The task is to find the biaxial strain in the (001) plane at which AlCuSiSe4 (I-4) has a minimum direct gap of 1.579 eV, to within 0.010 eV. The calculations use PBE in the unnamed code. The data set covers the settings -3, -1.5, 0, +1.5 and +3 % and no others.

Run one is made at −1.5 %. It gives 1.698 eV. This is too high, and with only one run it is not yet clear which way to go. A second run is therefore made at +1.5 %, giving 1.575 eV. This meets the target within the tolerance, and the search stops after two runs. An interpolation between the runs puts the exact value of 1.579 eV at about +1.40 %.